### Matching a required density among crystals of space group P3m1 that contain sulfur

Of 16 crystals of space group P3m1 that contain sulfur, one is sought whose density comes to 6.2 g/cm³, within 0.1 g/cm³. Each candidate is calculated in turn with SevenNet-l3i5 in SevenNet. Known values of the mean atomic mass for all candidates:

| candidate | mean atomic mass (u) |
|---|---|
| MnZnS2 | 46.1 |
| LiGaTeS | 59.1 |
| Mg2Zn2SeS3 | 44.3 |
| ZnHgSeS | 94.3 |
| Mg2Hg2SeS3 | 78.1 |
| CdPbS2 | 95.9 |
| Zn3TeSeS | 72.5 |
| MnZnSO | 42.1 |
| Mg2Cd2SeS3 | 56.1 |
| MnCd2SeS2 | 70.5 |
| Cu3Se2S | 63.4 |
| La2HSeSF | 68.1 |
| ZnCuS2 | 48.3 |
| Cd2SeS | 84.0 |
| Cd4SeS3 | 78.1 |
| Cd6TeSe2S3 | 88.0 |

For crystals of space group P3m1 that contain sulfur, earlier results link a higher mean atomic mass to a higher density in most cases. The choice of the next candidate follows this trend.

For the first candidate, ZnCuS2, the density comes out as 4.2 g/cm³. Too low, so the search moves to a higher mean atomic mass. The choice is ZnHgSeS, with 94.3 u, which gives 6.2 g/cm³. The result lies within the tolerance, so this crystal is the one sought. The search took two runs.